Which of 10 point defects in crystals that contain nitrogen has a maximum gap near the Fermi level of 3.34 eV, within 0.06 eV? The maximum gap near the Fermi level is calculated with PBE in CP2K, one candidate at a time.

Earlier calculations give the change in volume per atom of each candidate:

```
candidate	crystal structure	defect	change in volume (%)
AlGaPN	P3m1	25% Pb	10.946
TiSiN2O	Cm	16.7% F	0.087
AlGa5N6	P3m1	5.56% O	1.282
Sc5AlN6	P2/m	20% Mg	-0.741
Si5GeN8	Pm	S-doped, cell of 28 atoms	4.996
Sc2Al3GaN6	Amm2	16.7% C	2.035
NaPN2	I-42d	Sb-doped, cell of 32 atoms	5.428
Sr3SbN	Pm-3m	Si-doped, cell of 35 atoms	-0.821
Li4IN	R-3m	25% Ni	-2.097
NbZn2BiN4	Pm	Sn-doped, −0.75% biaxial strain in the (010) plane, cell of 32 atoms	-0.796
```

Among point defects in crystals that contain nitrogen, earlier results show that a larger change in volume per atom mostly goes with a larger maximum gap near the Fermi level, and the choice follows this.

1. Starting with TiSiN2O with 16.7% F gives 2.05 eV.
2. With the value too low, Sb-doped NaPN2 is tried next for its larger change in volume per atom of 5.428 %. Result: 3.31 eV.

The search ends here, after two runs: this crystal meets the target, 3.34 eV.